Which crystal should we pick? The candidates are 11 crystals that contain oxygen. The goal is a refractive index of 1.96, within 0.02. We compute the refractive index of each candidate separately, with PBEsol in VASP.

We already know the minimum direct gap of every candidate from earlier calculations. Here they are.

```
candidate   structure  minimum direct gap (eV)
CaZn3O4         I-42m                      1.5
BaLaAlO4         I4mm                      2.8
HfTiO4           P2/c                      2.9
Zr2N2O         I4/mmm                      1.9
SnSiO4          I-4m2                      2.7
AlGaO3           R-3c                      3.0
Mg3TeO6           R-3                      3.3
ZnCdC2O6          R-3                      4.0
SrSnO3            R-3                      3.2
BaNaZrNbO6      F-43m                      2.3
SrPtTeO6         P312                      2.3
```

For crystals that contain oxygen, past results show a trend. When the minimum direct gap is larger, the refractive index is mostly lower. We let this guide the search. We begin with HfTiO4. Its calculated refractive index is 2.29. Since the value exceeds the target, the next candidate should have a larger minimum direct gap. This is ZnCdC2O6, at 4.0 eV, which yields 1.86. To bring the value up, the next candidate has a smaller minimum direct gap: Mg3TeO6 (3.3 eV). The result is 1.83. Mg3TeO6 did not behave as the rule of thumb predicts. Its result lies further from the target. So more than the minimum direct gap is at play. On to the next step. With the result below the target, the search moved to AlGaO3, whose minimum direct gap is smaller at 3.0 eV, and obtained 2.01. Draw a straight line through the last two results. It puts the target at a minimum direct gap of about 3.1 eV. Of the candidates left, SrSnO3 comes nearest, at 3.2 eV. It gives 1.97. This crystal is the one we were looking for.